Calculations with optB88-vdW, run in VASP, are used to find the strain along [1-100] under uniaxial stress at which Bi2Te2Se (R-3m) has a band gap of 0.26 eV to within 0.01 eV. Each structure had first been relaxed with HSE06+D3. Only the following settings can be calculated: -1.5, -0.75, 0, +0.75 and +1.5 %.

At 0 %, the first result is 0.24 eV.

The value is too low. With only one run the direction is unknown, so a second run follows at −0.75 %, giving 0.26 eV. This is within the tolerance, so the search ends.